## Finding the pressure that gives In3Au2Pd (R3m) the lattice parameter c we want

Which pressure gives In3Au2Pd (R3m) a lattice parameter c of 21.8149 Å, to within 0.0500 Å? We find out by calculating with r2SCAN in the unnamed plane-wave code. The runs are limited to 0, 2, 4 and 8 GPa, and nothing in between.

Our first try is at 0 GPa, and it comes out at 22.3100 Å. Right now we are too high. Here the physics helps: pressure usually shortens the lattice parameters. That points us to 2 GPa, which gives 22.1282 Å. If we draw a straight line through the last two points, it reaches the target near 5.4 GPa. We run the closest available setting, 4 GPa, and get 21.9699 Å. Good direction, too short a step. We go further, to 8 GPa, and get 21.7066 Å. Here the search runs out of settings. 21.8149 Å sits between what 4 GPa and 8 GPa give, and those two are neighbours, but each falls outside the tolerance. The best we have is 8 GPa at 21.7066 Å. A straight line between their results crosses 21.8149 Å near 6.4 GPa.